Finding the share of Ba replaced by Sr at which BaF2 (fluorite) reaches a target electronic permittivity

Question: at which share of Ba replaced by Sr does the electronic permittivity of BaF2 (fluorite) reach 2.277, within 0.007? Calculations with PBEsol in VASP answer it. Runs are possible only at 0, 25, 50, 75 and 100 %.

Starting at 75 %, the calculation returns 2.321. That is too high. One run does not show which way to go, so a second run follows at 50 %. It gives 2.357.

The result moves further from the target, so we switch to the other side and run at 100 %. It yields 2.280. This meets the target of 2.277 within the tolerance, and the search stops.